**Searching crystals of space group R-3 for a wanted density**

We want to find which of 12 crystals of space group R-3 has a density of 4.85 g/cm³, within 0.10 g/cm³. We calculate the density for one candidate at a time with MACE-MPA-0 in MACE.

For every candidate, the mean atomic mass is already known. The table shows these values.

\begin{tabular}{lr}
\hline
candidate & mean atomic mass (u) \\
\hline
ZrZnB2O6 & 27.42 \\
MgMn4S6 & 39.67 \\
MnMo6Se8 & 84.16 \\
Ca2LaRuO6 & 41.61 \\
NaSbO3 & 38.55 \\
Na2TaNbO6 & 41.58 \\
La4Si3O12 & 43.78 \\
La2ScAlO6 & 44.58 \\
La2HfPbO6 & 75.95 \\
LaMo6Se8 & 89.76 \\
TiSn3O8 & 44.33 \\
Li2NbBiO6 & 41.18 \\
\hline
\end{tabular}

To choose the next candidate, I rely on earlier results for crystals of space group R-3: those with a higher mean atomic mass mostly have a higher density.

1. We begin the search with Li2NbBiO6. Its density comes out as 5.75 g/cm³.
2. With the result above the target, we turn to a lower mean atomic mass. The candidate ZrZnB2O6 has a mean atomic mass of 27.42 u and gives 4.40 g/cm³.
3. The last two results suggest, by a straight line, a mean atomic mass of about 32.01 u for the target. Among the candidates left, NaSbO3 (38.55 u) is nearest, and its result is 4.79 g/cm³.

The result falls within the tolerance, so this is the crystal the search is after.